Biaxial strain in the (001) plane required for a specified band gap in HfO2 (P4_2/nmc)

This memo records a search for the biaxial strain in the (001) plane at which HfO2 (P4_2/nmc) has a band gap of 4.388 eV, within 0.020 eV, using LDA in VASP. Only the settings 0, +0.75, +1.5 and +2.25 % can be run.

The search starts at 0 %, which gives 4.492 eV. First run at an extreme setting: value too high. Remaining settings are all on one side. Next run: +0.75 %, result 4.395 eV. This satisfies the tolerance, so no further runs are needed. Total: two runs.